We have 9 crystals of space group Pm, and we want to find one with a formation energy of -0.3205 eV/atom, within 0.0400 eV/atom. The formation energy is calculated with MACE-MPA-0+D3(BJ) in MACE, one candidate at a time. The table below lists the mean nearest-neighbour distance of each candidate, known from earlier calculations.

```
candidate	mean nearest-neighbour distance (Å)
Zr2Si2GeSnN8	1.84
Al5Ga3In2N10	2.08
Al3GaIn4As2P6	2.44
ZnAl2SiN4	1.81
Mo4Te6SeS	2.62
GeSnSe2S2	2.51
HfSi4GeN8	1.75
CsRb3As4O8	2.06
Ti3Si3N8	1.77
```

Earlier calculations on crystals of space group Pm show a trend that guides our choice: crystals of this kind with a larger mean nearest-neighbour distance mostly have a higher formation energy. We begin the search with HfSi4GeN8. The result is -1.0596 eV/atom. Too low, so next comes Al3GaIn4As2P6 with a larger mean nearest-neighbour distance of 2.44 Å, giving -0.3036 eV/atom. This lies close enough to -0.3205 eV/atom, so the search ends with this crystal after two runs.